## Finding the biaxial strain in the (001) plane that gives MgAl2O4 (spinel) a target mean nearest-neighbour distance

Search for MgAl2O4 (spinel): at what biaxial strain in the (001) plane is the mean nearest-neighbour distance equal to 1.9359 Å, within 0.0008 Å? Each run is a PET-OMat-S calculation in UPET. Runs are available only at -1.5, -1, -0.5 and 0 %.

Run 1 at 0 % gives 1.9413 Å. The value is too high, and stretching a crystal usually moves its atoms apart. So −1 % comes next. It gives 1.9299 Å. A straight line through the last two runs reaches the target at about −0.47 %. The nearest setting available is −0.5 %. It gives 1.9355 Å. That is close enough to 1.9359 Å. Search done after three runs.